Which strain along [001] under uniaxial stress gives BaTiSnPbO6 (P4_2/mmc) the wanted volume per atom

CHGNet 0.3.0 calculations in the chgnet package are used to find the strain along [001] under uniaxial stress that gives BaTiSnPbO6 (P4_2/mmc) a volume per atom of 13.50 Å³. A result within 0.01 Å³ counts as a match. Only -2.4, -1.6, -0.8 and 0 % can be used as settings.

Starting at -2.4 % gives a value of 13.47 Å³.

So far the result is too low. Since stretching a crystal usually gives it more volume, the search moves to -1.6 %. The value there is 13.50 Å³. This is within the tolerance of the target. The search ends.